Runs with PBEsol in VASP determine at which biaxial strain in the (0001) plane the volume per atom of LaGaO3 (R-3c) comes to 11.49 Å³, within 0.02 Å³. Only the settings -1.5, -0.75, 0, +0.75 and +1.5 % are accessible to the calculations.

A first run at +0.75 % gives 11.82 Å³. The result so far is too high. The search continues on the side indicated by the fact that stretching a crystal usually gives it more volume, with 0 % giving 11.70 Å³. By linear estimate from the last two runs, the target lies at about -1.31 %. The run at -1.5 %, the nearest setting available, gives 11.48 Å³. The result is within tolerance, which ends the search after three runs.